Finding the strain along [100] under uniaxial stress that gives V2MoO8 (Cmm2) the wanted mean nearest-neighbour distance

At which strain along [100] under uniaxial stress does the mean nearest-neighbour distance of V2MoO8 (Cmm2) reach 1.7425 Å, within 0.0006 Å? To answer this, we ran PBEsol+U calculations in SIESTA. Runs exist for -1.5, -0.75, 0, +0.75 and +1.5 % and for no other settings.

Starting at 0 %, we get 1.7411 Å.
So far the result is too low. We know that stretching a crystal usually moves its atoms apart, so the search moves to +0.75 %. That run gives 1.7443 Å.
The search ends without a match. The target of 1.7425 Å falls between the results for 0 % and +0.75 %, two neighbouring settings, and neither comes close enough. The nearest is 0 % at 1.7411 Å, and a linear estimate puts the target at about +0.33 %.